Adjusting strain along [001] under uniaxial stress to reach a chosen effective electron mass in Ba3HfTi2O9 (Amm2)

Aim of this series: the strain along [001] under uniaxial stress giving Ba3HfTi2O9 (Amm2) an effective electron mass of 0.84 mₑ within 0.01 mₑ, found from runs with PBE in VASP 6.6.1. Only the settings -1, 0, +1 and +2 % were available for runs.

The first run, at 0 %, gave 0.87 mₑ. Since the value was too high and one run gave no direction, the next run was placed at +1 %. Result: 0.89 mₑ. From a straight line through the last two points, the target lay at about -1.5 %. At -1 %, the nearest available setting, the result was 0.84 mₑ. The result lay within the tolerance, so the search stopped there.

All runs described above are listed below in the order they were made.

| strain (%) | electron mass (mₑ) |
|---|---|
| 0 | 0.87 |
| 1 | 0.89 |
| -1 | 0.84 |